The question is which of 11 crystals that contain phosphorus has a lattice thermal conductivity at 300 K of 42.96 W/(m K), within 2.00 W/(m K). We calculate the lattice thermal conductivity at 300 K one candidate at a time with PBEsol in GPAW.

We already have the Debye temperature of every candidate from earlier calculations. The table sums it up.

| candidate | structure | elastic Debye temperature (K) |
|---|---|---|
| BPO4 | I-4 | 687.1 |
| Al3As2P | I-4m2 | 419.0 |
| Al3As2P | P3m1 | 419.0 |
| Al2AsP | P3m1 | 434.0 |
| Al4As3P | I-42m | 408.6 |
| AlInP2 | P-4m2 | 375.3 |
| Ca2PCl | R-3m | 351.8 |
| Al4Sb2AsP | I-42m | 342.0 |
| In2BP3 | I-4m2 | 364.2 |
| CaMg2P2 | P-3m1 | 509.7 |
| CsCdP | P4/nmm | 188.6 |

For crystals that contain phosphorus, earlier results point to a trend: the Debye temperature and the lattice thermal conductivity at 300 K mostly rise together. So a higher Debye temperature suggests a higher lattice thermal conductivity at 300 K, and we pick accordingly.

Starting with Al3As2P (P3m1), we get a lattice thermal conductivity at 300 K of 47.39 W/(m K). Since the value is too high, we try AlInP2, which has a lower Debye temperature of 375.3 K. Result: 34.45 W/(m K). From the last two runs, a linear estimate suggests a Debye temperature near 404.0 K. Al4As3P is closest among the rest at 408.6 K, and it comes out at 43.83 W/(m K). The search is done, since this crystal is the match. Total: three runs.